I wanted to know at which shear strain between [001] and [100] the minimum direct gap of BaSrZr2O6 (P4/mmm) would come to 3.265 eV, within 0.020 eV. This was worked out with PBEsol calculations in VASP 6.6.1. Calculations could be done only for the settings 0, +2.25, +4.5 and +6.75 %, and no values between or beyond these were available.

The first setting tried was 0 %, and the result was 3.448 eV. Since the first run had been at the end of the available settings and its value was too high, the remaining candidates all lay on one side. Running +2.25 % next gave 3.339 eV.

A linear estimate based on the last two runs gave about +3.8 %. The run at the nearest available setting, +4.5 %, gave 3.218 eV. The search stopped with no setting inside the tolerance. Between the neighbouring settings +2.25 % and +4.5 % the result passed 3.265 eV, but neither point was near enough. The closest was +4.5 %, which gave 3.218 eV. Drawing a straight line between the two results gave roughly +3.6 % for the target.